Calculations with PBEsol in Quantum ESPRESSO, made for one candidate at a time, are used to identify which of 12 crystals that contain aluminium has a transverse speed of sound of 4.353 km/s, within 0.100 km/s. The table below gives the mean atomic mass of each candidate, which is available in advance.

```
candidate          mean atomic mass (u)
ScAlIn2N4 (Pm)                    44.70
AlSb (wurtzite)                   74.37
ScAlN2 (P3m1)                     24.99
InAlN2 (P-4m2)                    42.45
ScAlIn2 (P4/mmm)                  75.39
Sc3AlN4 (I4/mmm)                  27.23
La3AlC (Pm-3m)                    91.14
Y3AlO6 (R3)                       38.97
AlGa2SbAs2 (P3m1)                 73.01
MgAlInO4 (R3m)                    32.87
SrAl2C2 (P-3m1)                   33.12
AlGa2As2P (Imm2)                  57.87
```

For crystals that contain aluminium, earlier results indicate that the transverse speed of sound is mostly lower where the mean atomic mass is higher. This trend guides the choice.

The search starts with ScAlIn2, whose transverse speed of sound is found to be 2.514 km/s. Because the last result is too low, Y3AlO6 is chosen next for its lower mean atomic mass, 38.97 u. It yields 3.687 km/s. The value is below the target. Moving to a lower mean atomic mass, the search turns to ScAlN2 (24.99 u), which gives 4.287 km/s. Since its value falls within the tolerance, this crystal is the one sought.